**Searching crystals that contain titanium for a target volume per atom**

The goal is a volume per atom of 15.48 Å³, within 1.00 Å³, among 11 crystals that contain titanium. We calculate candidates one by one with PBE in VASP 6.6.1.

We start from the mean atomic mass, already known for all candidates:

| candidate | structure | mean atomic mass (u) |
|---|---|---|
| TiH6 | Pm-3m | 8 |
| Cs3Ti | Cu3Au type | 112 |
| TiB4 | P4/mmm | 18 |
| Hf3TiN4 | P-6m2 | 80 |
| Ti2OsB2 | P4/mmm | 62 |
| YTiTe3 | P6/mmm | 104 |
| TiCuF4 | P-42m | 31 |
| TiO2 | Pc | 27 |
| Zr5TiC6 | P4/mmm | 48 |
| YTiTe3 | cubic perovskite | 104 |
| TiTl2Te3 | P6_3/mcm | 140 |

For crystals that contain titanium, earlier results link a higher mean atomic mass to a larger volume per atom in most cases, and we pick candidates accordingly.

We start with Ti2OsB2, which gives 18.62 Å³. Too high, so we pick TiCuF4, with a lower mean atomic mass of 31 u, and get 17.66 Å³. Since the value is too high, we try TiO2, which has a lower mean atomic mass (27 u). It gives 10.70 Å³. No untried candidate lies in the range the search now points to. The results and the search rule call for a mean atomic mass between 27 u and 31 u. The closest we get is 17.66 Å³, for TiCuF4, so the search ends without a match.